Which of 15 crystals of space group P6_3/mmc has a density of 9.58 g/cm³, within 0.20 g/cm³? We calculate the density for one candidate at a time with PBEsol in VASP.

The mean atomic mass needs no new calculation. Its values for all candidates are:

```
candidate  mean atomic mass (u)
Zr2MoC                    72.60
TiZn2                     59.54
Ti2InN                    56.14
Cu2AuSn3                 113.37
ScCrC2                    30.24
Mg3Be                     20.48
Zn4Ga2O7                  39.46
LaCuSi                    76.85
Pt2Sb3                   151.09
BaMnS3                    57.69
Zr2Al3C4                  34.60
Ti3C2                     33.52
KAgO                      54.32
ZrMn2                     67.03
Mn2Mo                     68.61
```

The search is guided by earlier results for crystals of space group P6_3/mmc: where the mean atomic mass is higher, the density is mostly higher too.

The search begins with BaMnS3, which gives 4.61 g/cm³. The value is too low. Cu2AuSn3, with a higher mean atomic mass of 113.37 u, comes next and gives 9.58 g/cm³. This is the crystal the search was looking for.